Screening crystals that contain vanadium for a target volume per atom

One of 11 crystals that contain vanadium is wanted whose volume per atom is 10.3 Å³ within 0.2 Å³. The volume per atom comes from PBE+U runs in VASP 6.6.1, one crystal per run. For all candidates, the mean atomic mass is known in advance:

```
candidate    structure  mean atomic mass (u)
Rb2Nb4V2O13       C2/m                 40.59
SrV4Fe3O12        C2/m                 32.55
VCr2O6        P4_2/mnm                 27.88
Ba2VCoO6         P-3m1                 48.05
V2CoO4        I4_1/amd                 32.12
V3In3Ni2O14       P31m                 38.12
LiTaVO4         P4_322                 43.26
KCa2V3O10       P4/mmm                 27.00
LaVO4         I4_1/amd                 42.31
V2MnCrO6        P2_1/m                 30.48
V2Cd2PbO8         R-3m                 50.92
```

Among crystals that contain vanadium, a higher mean atomic mass has mostly gone with a larger volume per atom in earlier results, and the search uses this. Starting with Ba2VCoO6, the volume per atom comes out at 13.8 Å³. Too high, so next comes a crystal with a lower mean atomic mass: SrV4Fe3O12, at 32.55 u. It gives 10.7 Å³. A straight line through the last two results gives a target mean atomic mass of about 30.55 u. V2MnCrO6, at 30.48 u, is the closest one left and yields 10.4 Å³. It meets the target 10.3 Å³, and the search ends with this crystal.